We looked for the share of S replaced by O at which the shear modulus of CaS (rock salt) comes to 47.1 GPa, give or take 2.0 GPa. All runs were done with PET-OMAD-S in UPET. The available runs cover 0, 25, 75 and 100 %, and nothing in between or beyond.

The search begins at 75 %, with a result of 62.7 GPa. That is too high, and one run doesn't show which way to go, so a second run follows at 100 %. It gives 76.2 GPa. A straight line through the last two runs reaches the target at about 46 %. The nearest available setting is 25 %, which gives 45.8 GPa. It is within the tolerance, so the search is done after three runs.